We searched 13 crystals of space group I-4m2 for a formation energy of -0.6058 eV/atom (within 0.0800 eV/atom). The formation energy of each candidate was computed in turn with r2SCAN in the unnamed code. Each candidate's volume per atom is already available from earlier calculations, and we list these values here.

```
candidate	volume per atom (Å³)
NbAl2Ir	15.29
GaIn2Sn3	25.97
TiWC	12.85
NbWO4	11.24
MnAuSb	22.00
Mg2Zn2CdSe5	25.30
GaCu4AsO8	10.91
Mg2Zn2CdS5	21.90
Al2In3N5	13.32
MgZn2Hg2Te5	32.30
Al3Ga5N8	11.01
La3Si2N3O4	11.89
Mg2Zn2CdTe5	31.93
```

Among crystals of space group I-4m2, a larger volume per atom has mostly gone together with a higher formation energy in earlier results. This trend guides which candidate we try next.

1. We begin with GaIn2Sn3, whose formation energy comes out at 0.1182 eV/atom.
2. The result exceeds the target, which points to a smaller volume per atom. We therefore take NbAl2Ir (15.29 Å³) and obtain -0.5287 eV/atom.

The result falls within the tolerance, so this is the crystal the search was after.